For ZrHf2Se4S2 (single layer), find the biaxial strain in its plane at which the minimum direct gap comes to 0.676 eV within 0.020 eV. Each run is a calculation with PBEsol in GPAW. The crystal structures were relaxed beforehand with another method, PBE. The setting must be one of -2, -1, 0, +1 and +2 %, as no other runs are possible.

A first calculation at +2 % yields 0.777 eV. At the outermost setting the value was already too high. The remaining settings therefore all lie on one side, and +1 % comes next, giving 0.679 eV. The search therefore ends here, after two runs, with a result close enough to 0.676 eV.